Among 10 films with (11-20) faces, find one with an ionisation energy of 4.52 eV to within 0.10 eV. Each candidate needs its own PBE calculation in CP2K.

Earlier calculations give the band gap of each candidate. They are listed below.

```
candidate          crystal structure   film  band gap (eV)
MgSiN2(11-20)                    R3m  6.2 Å          1.645
ScCuS2(11-20)                   P3m1  3.7 Å          1.662
Al2CO(11-20)                     R3m  8.1 Å          0.149
KLuF4(11-20)                    R-3m  7.8 Å          5.943
LaYO3(11-20)                    P3m1  7.6 Å          2.868
Y2ScInN4(11-20)                 R-3m  5.1 Å          0.323
AlGa2In2P5(11-20)                R3m  6.0 Å          0.660
GeTe(11-20)                      R3m  4.2 Å          0.548
GePb3C2(11-20)                  P3m1  4.0 Å          0.501
LuF3(11-20)                    P-3m1  7.7 Å          6.469
```

We use a rule from earlier results for films with (11-20) faces. A larger band gap usually comes with a higher ionisation energy. This guides the choice.

1. The first candidate is KLuF4(11-20). Its ionisation energy comes out at 7.26 eV.
2. That is too high. So we pick a crystal with a smaller band gap: MgSiN2(11-20), whose band gap is 1.645 eV. It gives 5.06 eV.
3. The last two results, joined by a straight line, point to a band gap of roughly 0.590 eV. Next: GeTe(11-20) (0.548 eV), result 4.55 eV.

The search ends here. This crystal is the one.